The goal is a band gap of 1.34 eV, within 0.20 eV. We test 11 crystals that contain gallium one by one, using LAK in VASP. The volume per atom of the candidates, from earlier calculations, is listed below.

```
candidate   structure  volume per atom (Å³)
AlGa2B3N6        P31m                   8.7
ScGaIn4N6          P3                  15.2
GaAlAs2          R-3m                  19.2
Nb3Ga           Pm-3n                  18.2
LiMg2Ga       Heusler                  18.3
AlGa4Sb4As         Cm                  29.3
Ga2Mo3         P4/mbm                  15.8
Sr2TaGaO6       Fm-3m                  12.6
AlGaIn4As6         Cm                  27.8
GaIn2BN4           Pm                  12.2
HfGa          WC type                  20.1
```

Earlier results for crystals that contain gallium show that a larger volume per atom mostly goes with a smaller band gap. This guides the choice. We start with AlGa4Sb4As. It gives 0.46 eV. Below the target, the search moves to a smaller volume per atom and takes HfGa (20.1 Å³). This gives 0.00 eV. Against expectation, HfGa moved the result away from the target. Volume per atom is only part of the picture. The search continues. Since the value is too low, we try Ga2Mo3. Its volume per atom of 15.8 Å³ is smaller. The result is 0.00 eV. Since the value is too low, we try GaIn2BN4. Its volume per atom of 12.2 Å³ is smaller. The result is 1.16 eV. This crystal is the one sought, and the search stops.